Goal: find the pressure at which the volume per atom of Ti2SnPbO6 (P4/mmm) is 11.490 Å³, give or take 0.030 Å³. The calculations are done with PBEsol in Quantum ESPRESSO. Only a fixed set of settings is available for runs, namely 0, 3, 6 and 9 GPa.

The first run, at 0 GPa, gives 11.927 Å³. Running 3 GPa next gives 11.749 Å³. The choice of side comes from the fact that pressure lowers the volume per atom, and the value before it was too high. A straight line through the last two runs reaches the target at about 7.4 GPa. The nearest available setting is 6 GPa, which gives 11.583 Å³. Drawing a straight line through the last two results puts the target near 7.7 GPa. We run the closest setting, 9 GPa, and get 11.429 Å³. The search ends without a match. The target of 11.490 Å³ lies between the results for 6 GPa and 9 GPa, which are neighbouring settings, but neither result is within the tolerance. The closest is 9 GPa with 11.429 Å³. A straight line between the two results would reach the target at about 7.8 GPa.